The question here is at which share of Al replaced by Ga the mean nearest-neighbour distance of TiAl3O6 (R3) reaches 1.942 Å, within 0.003 Å. We answer it with PBEsol calculations in VASP. The available settings are limited to 0, 33.3, 66.7 and 100 %.

Starting at 66.7 %, the result is 1.917 Å. That is too low, and a single run doesn't tell us which way to go, so a second run is made at 33.3 %. It gives 1.903 Å. That moved away from the target. The next run is on the other side, at 100 %, and gives 1.942 Å. That is within the tolerance, so the search ends here.

The table below lists all the runs described above, in the order in which they were made.

<table>
<tr><th>share replaced (%)</th><th>mean nearest-neighbour distance (Å)</th></tr>
<tr><td>66.7</td><td>1.917</td></tr>
<tr><td>33.3</td><td>1.903</td></tr>
<tr><td>100</td><td>1.942</td></tr>
</table>